**Search for the thickness of a film with (11-20) faces that gives AlGaSbP (P3m1) a target mean nearest-neighbour distance**

For AlGaSbP (P3m1), the thickness of a film with (11-20) faces is varied until the mean nearest-neighbour distance equals 2.417 Å within 0.003 Å. All runs use PET-MAD-S 1.6 in UPET. The available settings are limited to 4.1, 8.2, 12.3 and 16.4 Å.

The first run is made at 16.4 Å. Result: 2.436 Å. The result from the first run, made at one end of the settings, is too high. The search is thus confined to one side, and 8.2 Å follows. The value obtained is 2.418 Å. This is within the tolerance of the target, and the search ends.